Adjustment of biaxial strain in the (001) plane to set the mean nearest-neighbour distance of Al2Ga2Sb3P (Pm)

At what biaxial strain in the (001) plane does the mean nearest-neighbour distance of Al2Ga2Sb3P (Pm) equal 2.5064 Å to within 0.0010 Å? This is determined by MACE-MPA-0+D3(BJ) calculations in MACE 0.3.16. The set of permitted settings is restricted to 0, +0.75, +1.5 and +2.25 %.

The search begins at +2.25 %, where the value obtained is 2.5277 Å. It is known that stretching a crystal usually moves its atoms apart. With the present value too high, the next run uses +0.75 % and gives 2.5137 Å. A straight line through the last two runs reaches the target at about -0.03 %. The nearest available setting is 0 %, which gives 2.5066 Å. The deviation from 2.5064 Å is within the tolerance. The search is complete after three runs.

A complete record of the runs, in the order carried out, is given below.

```
strain (%)  mean nearest-neighbour distance (Å)
2.25                                     2.5277
0.75                                     2.5137
0                                        2.5066
```